Here the question is at what strain along [1-100] under uniaxial stress the maximum zone-centre phonon frequency without LO shift of ZnSiN2 (P3m1) comes to 996 cm⁻¹ within 1 cm⁻¹, and it is answered by PBEsol calculations run in VASP 6.6.1. Only the settings -1.6, -0.8, 0, +0.8 and +1.6 % were accessible in the calculations.

A value of 1003 cm⁻¹ is obtained in the first run, at −0.8 %. To see which way to move from a value that is too high, the setting is changed to 0 %, where the result is 1000 cm⁻¹. A linear estimate from the last two points puts the target near +1.07 %, so the next run is at +0.8 %, the closest available setting. It yields 996 cm⁻¹. The result meets the target of 996 cm⁻¹ within the tolerance, which ends the search.